# Matching a wanted band gap among crystals that contain tellurium

Among 17 crystals that contain tellurium, we search for one with a band gap of 4.197 eV, within 0.100 eV, calculating each candidate in turn with G0W0@PBE in VASP. All calculations start from crystal structures that PBEsol has already relaxed. For each candidate, the table lists the mean atomic mass, which is known beforehand.

```
candidate           mean atomic mass (u)
MgPbTeSe (P3m1)                    109.5
Zn3Te2Se (I-4m2)                    88.4
Cd2TeSe (R3m)                      107.8
CaTeO4 (I4_1/a)                     38.6
NaBiTeSe (P3m1)                    109.6
Ca2TeSe (R3m)                       71.7
Sr2TeS (P4/mmm)                     83.7
LiTaTe2 (P6_3/mmc)                 110.8
Ba4Te3Se (Pm-3m)                   126.4
TiPbTeO2 (P4mm)                     82.9
LiSbTe2 (R-3m)                      96.0
Pb2TeS (P3m1)                      143.5
ZnCdTeSe (R3m)                      96.1
GeSnTe2 (Cm)                       111.6
LiYTe2 (R-3m)                       87.8
Ge2TeSe (R-3m)                      88.0
MgZnTe2 (P-4m2)                     86.2
```

For crystals that contain tellurium, earlier results link the two properties in opposite directions: where the mean atomic mass is higher, the band gap is mostly smaller. That pattern steers the search.

First up is MgZnTe2, yielding 2.618 eV. Too low. We turn to Ca2TeSe, whose mean atomic mass is lower at 71.7 u, and obtain 3.870 eV. To raise the value, we try CaTeO4, with a mean atomic mass of 38.6 u, which is lower. It returns 4.167 eV. This is the crystal the search is after, found after three runs.